The target is a minimum direct gap of 1.86 eV, within 0.10 eV, among 9 crystals that contain gallium. Calculations with HSEsol in VASP 6.6.1 were done for one candidate at a time. The geometries come from an earlier relaxation with PBEsol. The following table lists the known mean atomic mass of each candidate.

\begin{tabular}{lrr}
\hline
candidate & structure & mean atomic mass (u) \\
\hline
GaIn2As3 & Cc & 87.4 \\
Al2GaAs2P & P3m1 & 50.8 \\
Ga3In2Sb5 & I-4m2 & 104.8 \\
ScGaN2 & P3m1 & 35.7 \\
Al2GaSbAs2 & P3m1 & 65.9 \\
YSc3Ga3In2N9 & P31m & 43.8 \\
Ga2InP3 & P3m1 & 57.9 \\
GaAlSb2 & P3m1 & 85.1 \\
AlGa3InAs5 & Imm2 & 72.6 \\
\hline
\end{tabular}

In earlier results for crystals that contain gallium, the mean atomic mass and the minimum direct gap mostly move in opposite directions, with a higher mean atomic mass going with a smaller minimum direct gap, and this guided the choice.

1. For the first candidate, ScGaN2, the minimum direct gap is 3.49 eV.
2. The value is above the target, so the next candidate has a higher mean atomic mass. This is Al2GaSbAs2 (65.9 u), which gives 0.58 eV.
3. Based on a straight line through the last two results, the mean atomic mass needed is about 52.6 u. The closest remaining candidate is Al2GaAs2P (50.8 u), giving 2.23 eV.
4. A linear estimate based on the last two results suggests a mean atomic mass of about 54.2 u. Of the remaining crystals, Ga2InP3 (57.9 u) lies nearest to this, and its result is 1.83 eV.

Since this is within the tolerance, the search ended here with the crystal that was being looked for, having needed four runs.